We looked for a crystal among 10 crystals of space group Fm-3m whose Fermi velocity is 2.4 ×10⁵ m/s, within 0.4 ×10⁵ m/s, calculating one candidate at a time using LDA in CP2K. The geometries used here come from an earlier relaxation with PBEsol, not with the method that produced the tabulated values.

The candidates are listed below together with their mean atomic mass, which was already available.

| candidate | mean atomic mass (u) |
|---|---|
| GaFe3 | 59.3 |
| Cu3Sn | 77.3 |
| Ni3Si | 51.0 |
| Cu3Si | 54.7 |
| AlFe3 | 48.6 |
| Fe3Si | 48.9 |
| Ag3Sn | 110.6 |
| Ni3Sn | 73.7 |
| Fe3Sn | 71.6 |
| Ge3Sn | 84.1 |

For crystals of space group Fm-3m, previous calculations suggest a simple rule: where the mean atomic mass is higher, the Fermi velocity is mostly higher. The next candidate is picked accordingly.

A first calculation for Ni3Sn yields a Fermi velocity of 4.7 ×10⁵ m/s. That is too high, so a crystal with a lower mean atomic mass comes next: GaFe3, with a mean atomic mass of 59.3 u. It gives 2.6 ×10⁵ m/s. This crystal is the one we were looking for, so the search stops here.